Using AM05 in VASP, we look for the strain along [010] under uniaxial stress at which Si5Ge6Sn (C2) has a band gap of 0.306 eV, give or take 0.008 eV. Calculations are available only at the following settings: 0, +1, +2 and +3 %.

The first run, at 0 %, gives 0.456 eV. The first run used the setting at one end of the available range, and its result was too high. That leaves only the settings on one side, so the workflow moves on to +2 %, which gives 0.359 eV. The linear estimate from the last two runs is about +3.1 %, so the next run is at +3 %, the nearest available setting. It gives 0.303 eV. Since this is close enough to 0.306 eV, within the tolerance, no further runs are needed. The search took three runs in total.